Selecting a crystal from crystals of space group Cm by its effective hole mass

Here 12 crystals of space group Cm are screened for an effective hole mass of 0.43 mₑ, within 0.10 mₑ. The effective hole mass of each candidate is computed separately with PBEsol in GPAW 26.7.0. The geometries used here come from an earlier relaxation with PBE.

Earlier calculations give the minimum direct gap of every candidate. These values are collected in the table below.

```
candidate     minimum direct gap (eV)
Ga4AsP3                           1.1
Zn3Be3Se2S4                       2.7
Sc3InO6                           3.4
HfTiSi8C10                        0.9
Li2CuTeS3I                        1.1
Al3Ga3In2N8                       1.3
Al7InAs3P5                        1.5
Al3Ga2Sb2As3                      0.4
Al3InO6                           2.4
ScGaN2                            2.8
YGaN2                             1.9
Ge6SnTe6Se                        0.4
```

Among crystals of space group Cm, a larger minimum direct gap mostly goes with a larger effective hole mass, as earlier results show. The search uses this to choose the next candidate. The first candidate, Ga4AsP3, gives 0.18 mₑ. Being below the target, this calls for a candidate with a larger minimum direct gap. Al3Ga3In2N8, at 1.3 eV, gives 0.52 mₑ. This crystal is therefore the one that was sought.